For V (bcc), the Fermi velocity depends on pressure. Which value gives 4.16 ×10⁵ m/s, within 0.01 ×10⁵ m/s? SCAN calculations in GPAW decide. The choice of settings is fixed. Calculations can be done at 0, 2.5, 5, 7.5 and 10 GPa, and at no other values.

Run one is at 0 GPa. It yields 4.10 ×10⁵ m/s.

At the end of the range, the first run gave a value that is too low. That leaves settings on one side only. Next is 5 GPa, which gives 4.21 ×10⁵ m/s.

Next comes a linear estimate. The last two runs point to about 2.7 GPa. At 2.5 GPa, the closest setting, the result is 4.16 ×10⁵ m/s.

This is within the tolerance. The search ends.

The table below lists every run described above, in the order in which it was made.

| pressure (GPa) | mean Fermi velocity (×10⁵ m/s) |
|---|---|
| 0 | 4.10 |
| 5 | 4.21 |
| 2.5 | 4.16 |